The aim is to find the biaxial strain in the (11-20) plane at which the band gap of ScGaN2 (P3m1) reaches 1.765 eV, within 0.020 eV. Calculations with WC in GPAW answer this. The structures were not relaxed at the level used here. They were relaxed beforehand with PBEsol. Each calculation must use one of the settings 0, +1.5, +3 and +4.5 %. Settings outside this list are not available.

At 0 %, the result is 2.167 eV. The first run was made at an extreme setting. Its result was too high. This left only the settings on one side as candidates. The next choice was +3 %, which gave 1.986 eV.

A larger step in the same direction is needed. The run at +4.5 % gives 1.779 eV. This value is within the tolerance. The search ends after three runs.